This section asks which biaxial strain in the (010) plane gives Bi3SbTe4Se2 (Pm) a minimum direct gap of 2.30 eV, within 0.02 eV. Each run is an r2SCAN50 calculation in VASP 6.6.1. All calculations start from structures that had already been relaxed with HSE06+D3. The choice is restricted to the settings -2, -1, 0, +1 and +2 %, since runs are possible at these values only.

Our first run is at 0 % and gives 2.19 eV. The result lies below the target. To learn which way to go, we add a run at +2 %, which gives 2.37 eV. A linear estimate from the last two results puts the target near +1.2 %. We therefore run at +1 %, the closest available setting, and obtain 2.29 eV. That is within the tolerance, so the search stops here.